# Selection from films that contain palladium on the basis of maximum atomic spin moment

A crystal with a maximum atomic spin moment of 1.81 μB, within 0.10 μB, was searched for among 12 films that contain palladium. To this end, the maximum atomic spin moment was computed with GPAW, using PBEsol, for one candidate at a time.

Values of the density of states near the Fermi level are available from earlier calculations for all candidates and are collected in the following table.

| candidate | crystal structure | film | DOS within 0.2 eV of the Fermi level (states/eV per atom) |
|---|---|---|---|
| MnFeNiPd(110) | P4mm | 3.8 Å | 0.9 |
| Co2PdIr(001) | – | 9 Å, Ir at the surface | 1.4 |
| FePdRh2(110) | – | 8 Å, Fe at the surface | 1.4 |
| Ni2Pd(010) | Immm | 8.8 Å | 1.7 |
| MnPdTe2(11-20) | P-3m1 | 4.1 Å | 0.6 |
| NiPd(10-10) | R-3m | 3.8 Å | 1.7 |
| CoNiPd2(110) | Pmm2 | 4.3 Å | 1.3 |
| Co2PdPt(001) | – | 9 Å, Pd at the surface | 1.3 |
| Ni2Au5Pd3(001) | – | 12 Å, Ni at the surface | 1.1 |
| Mn2AgPdAs2(001) | P-4m2 | 6.5 Å | 0.3 |
| CoNiPd(110) | I4mm | 3.7 Å | 1.4 |
| CoPd(11-20) | WC type | 6.6 Å | 1.3 |

For films that contain palladium, earlier results indicate that the maximum atomic spin moment is mostly smaller when the density of states near the Fermi level is higher. This relation was applied in selecting the candidates. Initially, CoNiPd2(110) was calculated, and its maximum atomic spin moment was found to be 2.00 μB. The value being above the target, the next candidate was Co2PdIr(001), which has a higher density of states near the Fermi level (1.4 states/eV per atom). It gave 1.83 μB. Since this result lies within the tolerance, the search was concluded with this crystal.